This section describes a search among 8 films with (110) faces for one whose surface energy equals 2.559 J/m², within 0.060 J/m². Each candidate is calculated individually with LDA in SIESTA 5.4.2.

The following table gives the mean nearest-neighbour distance of each candidate, taken from previous calculations.

| candidate | crystal structure | film | mean nearest-neighbour distance (Å) |
|---|---|---|---|
| MgCdAg2(110) | Heusler | 4.7 Å | 2.807 |
| MgO(110) | rock salt | 13.4 Å | 2.049 |
| InN(110) | zinc blende | 7.1 Å | 2.100 |
| Li2InPd(110) | F-43m | 8.9 Å | 2.642 |
| Ti2C(110) | Fd-3m | 4.3 Å | 2.070 |
| MgAu(110) | CsCl type | 11.5 Å | 2.765 |
| AlCo(110) | CsCl type | 5.9 Å | 2.391 |
| NbC(110) | zinc blende | 3.4 Å | 2.005 |

Among films with (110) faces, a larger mean nearest-neighbour distance has mostly been found together with a lower surface energy in earlier results, and the search is directed accordingly. The first candidate is Li2InPd(110), whose surface energy comes out as 1.156 J/m². Being below the target, this result points to a crystal with a smaller mean nearest-neighbour distance. NbC(110), whose mean nearest-neighbour distance is 2.005 Å, gives 2.541 J/m². This is the crystal that was sought, and the search concludes here.